Among 11 crystals that contain oxygen, the aim is to find one with a bulk modulus of 279.7 GPa, within 7.0 GPa. The bulk modulus is calculated with r2SCAN in VASP, one candidate at a time.

The table below lists the volume per atom for each candidate. These values come from earlier calculations.

| candidate | structure | volume per atom (Å³) |
|---|---|---|
| BaZr2PbO6 | P4/mmm | 14.649 |
| SiO2 | P4_12_12 | 14.389 |
| SiGe2SnO8 | Pmmm | 9.646 |
| GaCuO2 | R-3m | 10.975 |
| SnSiO3 | cubic perovskite | 9.948 |
| VO | Pm-3m | 9.877 |
| Hf2SiSnO8 | Pmmm | 11.261 |
| Sr3MgO4 | Pm-3m | 15.750 |
| Bi2TeO2 | I4/mmm | 20.381 |
| SrMoO3 | cubic perovskite | 12.582 |
| SrHfO3 | cubic perovskite | 13.838 |

Among crystals that contain oxygen, a larger volume per atom mostly goes with a smaller value of the bulk modulus, according to earlier results. The search uses this relation.

SiO2 is calculated first. The result is 14.3 GPa. The value falls short of the target, so the search moves to a smaller volume per atom. The next candidate, VO, has 9.877 Å³. It yields 281.1 GPa. This crystal is therefore the one sought, and the search ends.